For Mn3FeNi4 (P4/mmm), the biaxial strain in the (001) plane is sought at which the in-plane stress equals −0.709 GPa within a tolerance of 0.100 GPa. The calculations use PET-OMat-S in UPET 0.3.1. At settings other than -2, -1, +1 and +2 %, no runs could be done.

At +1 %, the first calculation yields 0.517 GPa. The current result is too high, and more stretching needs more tensile stress. This fixes the side on which the next setting is chosen. At −1 % the calculation gives −0.761 GPa. This result is close enough to the target of −0.709 GPa, so the search stops here, after two runs in total.